### A chosen volume per atom sought among crystals of space group I-42d

Target: a volume per atom of 24.6 Å³ within 0.8 Å³, among 9 crystals of space group I-42d. Each candidate is calculated in turn with PBE in VASP.

Known mean atomic mass of each candidate:

| candidate | mean atomic mass (u) |
|---|---|
| B2AsN | 27.6 |
| BeS2 | 24.4 |
| Hg | 200.6 |
| CdSiP2 | 50.6 |
| CdSb2C | 92.0 |
| ZnSnN2 | 53.0 |
| InBAs2 | 68.9 |
| PbTe2 | 154.1 |
| SnSe2 | 92.2 |

In earlier results for crystals of space group I-42d, mean atomic masses and volumes per atom mostly rise together: a higher mean atomic mass usually means a larger volume per atom. This guides the choice.

Starting with SnSe2: volume per atom 34.4 Å³. Above the target, so a lower mean atomic mass is tried next. B2AsN, at 27.6 u, gives 9.5 Å³. Linear estimate for mean atomic mass: about 66.8 u. Next InBAs2, the nearest remaining at 68.9 u: 20.4 Å³. By a straight line through the last two results, the target lies near a mean atomic mass of 84.8 u. CdSb2C, at 92.0 u, comes nearest and gives 24.3 Å³. This crystal is the one looked for, and the search ends here.